Using SevenNet with SevenNet-0, we locate the thickness of a film with (11-20) faces at which MoB2 (P6/mmm) reaches a mean nearest-neighbour distance of 1.9494 Å to within 0.0010 Å. The available settings are limited to 6, 7.5, 9.1 and 10.6 Å.

We start at 7.5 Å and obtain 1.9454 Å. Since one run alone does not reveal the direction and the value is too low, we try 9.1 Å next and obtain 1.9489 Å. The search therefore ends after two runs, since the result falls within the tolerance.